Among 14 crystals that contain tin, we look for one whose band gap is 3.5 eV, to within 0.1 eV. Each candidate is calculated separately with HSEsol, using VASP. The crystal structures were not relaxed with the same method. That step had already been done with PBE.

The table below lists the mean atomic mass of each candidate, which is already known.

```
candidate     structure  mean atomic mass (u)
SrTiSnPbO6     P4_2/mmc                 55.74
SnPb3O            Pm-3m                151.26
Na2SnI3Br3         Fmm2                 87.23
Ca3Ti2SnO9           Cm                 31.91
SnC         zinc blende                 65.36
Hf3SnO8            Amm2                 65.18
HfGeSn2O8            Cm                 51.38
SiSn3O8            Immm                 42.68
Hf2GeSnO8          Cmm2                 56.36
Li2WSnO6             R3                 41.24
Cs2SnPbCl6       P4/mmm                 80.44
BaTiSnPbO6         Ama2                 60.71
SiSn           wurtzite                 73.40
SrAl2SnO6          Imm2                 35.63
```

Earlier results for crystals that contain tin show that those with a higher mean atomic mass mostly have a smaller band gap. We use this to guide the choice of candidates.

Our starting candidate is SiSn. Its band gap turns out to be 0.6 eV. Since the value is too low, the next candidate should have a lower mean atomic mass. We take Ca3Ti2SnO9, with 31.91 u, which gives 4.4 eV. The last two results give a linear estimate. The target should lie at a mean atomic mass of about 41.74 u. Among those left, Li2WSnO6 is closest at 41.24 u. It yields 3.9 eV. A linear estimate gives a mean atomic mass of about 48.70 u. Among the remaining candidates, HfGeSn2O8 comes closest at 51.38 u. It gives 3.5 eV. This is close enough to the target, so we have found the crystal in question.